Which pressure yields the wanted Fermi velocity for Si (Pm-3m)

The Fermi velocity of Si (Pm-3m) should come to 13.72 ×10⁵ m/s, within 0.01 ×10⁵ m/s. The pressure that achieves this is sought with r2SCAN in GPAW. The available settings are 0, 2.5, 5 and 10 GPa, and nothing in between can be run.

Run one: 2.5 GPa, giving 13.67 ×10⁵ m/s.

That is too low. One run cannot show which way to go, so a second one follows at 0 GPa. It gives 13.60 ×10⁵ m/s.

The last two results, joined by a straight line, point to about 4.3 GPa. At 5 GPa, the closest setting, the value is 13.72 ×10⁵ m/s.

This lies within the tolerance. Done in three runs.